## Which pressure gives ReMoTe4 (P-6m2) the mean nearest-neighbour distance I wanted

I wanted to find the pressure at which ReMoTe4 (P-6m2) has a mean nearest-neighbour distance of 2.7084 Å, give or take 0.0010 Å, and used rev-vdW-DF2 in VASP 6.6.1 to get there. For this I'm restricted to runs at 0, 2, 4, 6 and 8 GPa.

At 4 GPa the first calculation gives 2.7016 Å. The result so far is too low, and pressure usually brings the atoms closer together. That points to 2 GPa, and the run there gave 2.7090 Å. Since this is within the tolerance, I ended the search here. I'd expect exactly 2.7084 Å at around 2.16 GPa, interpolating between the runs.